This section determines, by PET-OMAD-S calculations in UPET 0.3.1, the strain along [010] under uniaxial stress that brings the uniaxial stress of HfTiO4 (C2/m) to 3.2 GPa with a tolerance of 0.6 GPa. It should be borne in mind that the workflow permits runs at -3, -1.5, +1.5 and +3 % alone.

Starting at -1.5 % yields -3.5 GPa. It is known that more stretching needs more tensile stress. With the present value too low, the search therefore moves to +1.5 %, which returns 3.6 GPa.

This is within tolerance of the target, so the search ends here. If the runs are interpolated, 3.2 GPa itself would be reached at about +1.33 %.